Among 11 crystals of space group P3m1 that contain sulfur, the one with a mean nearest-neighbour distance of 2.37 Å is to be found, to within 0.01 Å. The candidates are calculated one at a time in CP2K 2026.2 with LDA. The mean atomic mass of each candidate is already known and is listed in the following table.

```
candidate    mean atomic mass (u)
Cd6Te2Se3S                   99.9
Hg3SeS2                     124.1
Cd4Pb2Se3S3                  99.8
Hg2PbTe2S                   149.3
Zn3CdSeS3                    60.5
Sn4Se3S5                     72.7
GaIn3Se2S2                   79.5
GaIn3Se3S                    85.4
Al2CuSnS5                    44.1
Sn2Se3S                      84.4
Mo2TeSeS2                    77.1
```

For crystals of space group P3m1 that contain sulfur, the mean atomic mass and the mean nearest-neighbour distance have mostly risen together in earlier results: a higher mean atomic mass went with a larger mean nearest-neighbour distance. The next candidate is chosen on this basis.

A value of 2.75 Å is obtained for Hg2PbTe2S, the first candidate.

The result lies above the target. For this reason Zn3CdSeS3 is taken next, as its mean atomic mass is lower (60.5 u). A value of 2.34 Å is obtained.

From the last two results, a straight line suggests a mean atomic mass of about 67.0 u. The candidate closest to this is Sn4Se3S5, with 72.7 u, and a value of 2.61 Å is found.

Here a search is seen to end without a result. The guiding rule and the values obtained so far suggest that the wanted mean atomic mass lies between 60.5 u and 72.7 u. However, no remaining candidate has a mean atomic mass in this window, so no further run is made. The closest value, 2.34 Å, belongs to Zn3CdSeS3.